The question is at which share of Ga replaced by In the density of Sc2GaN3 (P-3m1) reaches 5.495 g/cm³, within 0.030 g/cm³. Calculations with PBE in VASP answer it. Calculations are available only at 0, 33.3, 66.7 and 100 %, so the answer must be chosen from these settings.

The first run, at 0 %, gives 5.100 g/cm³. The opening run, at the outermost setting, returned a value that is too low. The remaining candidates all lie on one side of it, so 66.7 % follows, with a result of 5.487 g/cm³. With this result inside the tolerance, the search stops.